Which pressure gives Ca2TaBiO6 (I4/m) a minimum direct gap of 3.578 eV? A result within 0.009 eV counts as a hit. Runs are made with HSE06@PBE in GPAW. Structure relaxation was done separately, with LDA. The calculations can be done only at 0, 2, 4 and 8 GPa.

A first run at 0 GPa gives 3.615 eV.

The first run sits at one end of the available settings. Its value is too high. Settings on one side remain to be tried. Next comes 2 GPa, with a result of 3.574 eV.

This value is close enough to the target. No further runs are needed.